## The biaxial strain in the (001) plane at which Si3Ge3N8 (Imm2) reaches the wanted volume per atom

The question was which biaxial strain in the (001) plane brings the volume per atom of Si3Ge3N8 (Imm2) to 9.027 Å³, give or take 0.020 Å³. I answered it with PBEsol runs in SIESTA. Keep in mind that the settings are limited to -2, -1, 0, +1 and +2 %.

I began with a run at 0 %. It came out at 9.269 Å³.

So far the value is too high. Since stretching a crystal usually gives it more volume, the next setting should be -1 %. It gives 9.154 Å³.

A straight line through the two latest results hits the target near -2.1 %. The nearest setting is -2 %, and there the result was 9.041 Å³.

This lies within the tolerance of the target. The search took three runs.